Using PBE in Quantum ESPRESSO, we search for the biaxial strain in the (001) plane at which MgS (rock salt) has a strain normal to the plane of 0.96 %, to within 0.20 %. Calculations are available only at -3, -1.5, +1.5 and +3 %.

Starting at +3 %, we obtain -1.69 %.

The value so far is too low. Since a crystal that is stretched in a plane usually gets thinner across it, the next run used -1.5 %, which gave 0.92 %. With this, the search for 0.96 % is complete after two runs.